Which of 13 crystals of space group Cmmm that contain boron has a formation energy of -0.32 eV/atom, within 0.03 eV/atom? We calculate the formation energy with PBE in VASP, one candidate at a time. Earlier calculations give the mean nearest-neighbour distance of each candidate, as the following table lists.

```
candidate  mean nearest-neighbour distance (Å)
CdOs4PbB4                                 2.22
LuMg2B6                                   2.03
AlFe2B2                                   2.01
YMg2B6                                    2.04
Mg2TiB6                                   1.98
Sc2InBN4                                  2.04
Mn2AlB2                                   2.01
CdCo4PbB4                                 2.10
ZrTiNb2B8                                 2.00
AlCu2B2                                   2.02
CdFe4PbB4                                 2.11
Mg3FeB8                                   1.95
Cr2AlB2                                   2.02
```

Earlier results for crystals of space group Cmmm that contain boron guide the search. In these crystals, the formation energy is mostly higher when the mean nearest-neighbour distance is larger.

For Cr2AlB2, the first candidate, the calculated formation energy is -0.47 eV/atom. The value falls short, so the search moves to a larger mean nearest-neighbour distance. YMg2B6, at 2.04 Å, returns -0.28 eV/atom. Too high, so we pick a crystal with a smaller mean nearest-neighbour distance, namely LuMg2B6 at 2.03 Å. It yields -0.32 eV/atom. This value meets the target of -0.32 eV/atom, so the search has found its crystal.